Search among crystals that contain silicon for a target band gap

This search looked for a band gap of 1.9 eV, within 0.1 eV, among 10 crystals that contain silicon. The band gap was computed candidate by candidate with LDA in GPAW 26.7.0. The crystal structures had been relaxed with PBE before these calculations.

The table below gives the known mean atomic mass of every candidate.

```
candidate,structure,mean atomic mass (u)
Zn4Si2GeSnN8,P1,38.82
SnSiO4,F222,35.13
Ni3IrSi2,P-3m1,70.74
Hf2SiPbO8,P2,60.02
YScSi2O7,C2,27.46
NbV2WSi8,Pmmm,50.28
HfCoNiSi2,I-4m2,70.46
RhSi,P2_1/c,65.50
Zr3HfSi4,Pmm2,70.56
Si4SnC5,Imm2,29.11
```

The choice of candidates followed a trend seen in earlier results for crystals that contain silicon: where the mean atomic mass was higher, the band gap was mostly smaller.

Candidate 1, Zr3HfSi4, gave a band gap of 0.0 eV. Below target, so the search moved to a lower mean atomic mass: NbV2WSi8 (50.28 u) gave 0.0 eV. The result lay below the target. The next candidate, YScSi2O7, had a lower mean atomic mass (27.46 u) and gave 4.5 eV. A linear estimate from the last two results placed the target near a mean atomic mass of 40.64 u. The closest candidate left was Zn4Si2GeSnN8, at 38.82 u, which gave 1.9 eV. With this result inside the tolerance, the crystal was identified and no further candidates were examined. The search used four runs.